Searching crystals that contain aluminium for a desired band gap

Using r2SCAN0 in VASP 6.6.1, we went through 8 crystals that contain aluminium one candidate at a time, looking for one with a band gap of 2.643 eV, within 0.100 eV. For reference, the table below lists the mean nearest-neighbour distance of each candidate, taken from earlier calculations.

| candidate | structure | mean nearest-neighbour distance (Å) |
|---|---|---|
| Sc3AlN4 | P-43m | 2.00 |
| AlInSbAs | P3m1 | 2.55 |
| AlN | zinc blende | 1.88 |
| ScAl3N4 | P-43m | 1.92 |
| AlCuTe2 | I-42d | 2.60 |
| AlInAsP | P3m1 | 2.47 |
| Mg2Al3GaO8 | R-3m | 1.91 |
| ScAlN2 | P-4m2 | 1.96 |

Earlier work on crystals that contain aluminium shows that their mean nearest-neighbour distance and band gap mostly move in opposite directions: a larger mean nearest-neighbour distance tends to mean a smaller band gap. This informs our choice.

Calculating ScAlN2 first, we find a band gap of 4.319 eV. Being above the target, this calls for a candidate with a larger mean nearest-neighbour distance. Sc3AlN4, at 2.00 Å, gives 4.757 eV. Contrary to the rule of thumb, Sc3AlN4 takes us further from the target. The mean nearest-neighbour distance evidently does not decide everything, and the search goes on. Since the value is too high, the next candidate should have a larger mean nearest-neighbour distance. We chose AlInSbAs, with 2.55 Å, and found 1.507 eV. The value lies below the target, so we move to AlInAsP, whose smaller mean nearest-neighbour distance of 2.47 Å should help. It gives 2.610 eV. This is within the tolerance of the target value, so this crystal is the one we were looking for, found after four runs.